Using the unnamed code and HSE06, the substitution energy of 13 gallium-doped crystals is calculated one candidate at a time until a value of 7.0 eV within 0.2 eV is found. Values of distance to the site's neighbours from earlier calculations are available for all candidates. They are given below.

| candidate | crystal structure | defect | mean distance to neighbours (Å) |
|---|---|---|---|
| Mo5Si3 | I4/mcm | Ga-doped, cell of 32 atoms | 2.5936 |
| B13C2 | R-3m | Ga-doped, cell of 60 atoms | 2.1162 |
| CoSi2 | fluorite | Ga-doped, cell of 24 atoms | 2.4907 |
| Ti2InN | P6_3/mmc | Ga-doped, cell of 32 atoms | 2.9744 |
| InAs | wurtzite | Ga-doped, cell of 36 atoms | 2.5015 |
| MgSe | wurtzite | Ga-doped, cell of 48 atoms | 2.6291 |
| ZrSiO4 | I4_1/amd | Ga-doped, cell of 36 atoms | 1.7924 |
| CdSnO3 | Pnma | Ga-doped, cell of 40 atoms | 2.0054 |
| Nb3Sn | Pm-3n | Ga-doped, cell of 32 atoms | 2.8626 |
| Ti4Co7Ge6 | Im-3m | Ga-doped, cell of 34 atoms | 2.4058 |
| Hf2Ge | I4/mcm | Ga-doped, cell of 24 atoms | 2.7965 |
| Nb3In | Pm-3n | Ga-doped, cell of 32 atoms | 2.8715 |
| TaC | rock salt | Ga-doped, cell of 54 atoms | 2.2081 |

The choice is guided by earlier results for gallium-doped crystals, in which a larger distance to the site's neighbours mostly came with a lower substitution energy.

Calculation of the first candidate, Ga-doped CdSnO3, yields 2.3 eV. As the last value lies below the target, Ga-doped ZrSiO4, with a smaller distance to the site's neighbours of 1.7924 Å, follows. It yields 7.0 eV. This is the crystal that was looked for. The search is concluded after two runs.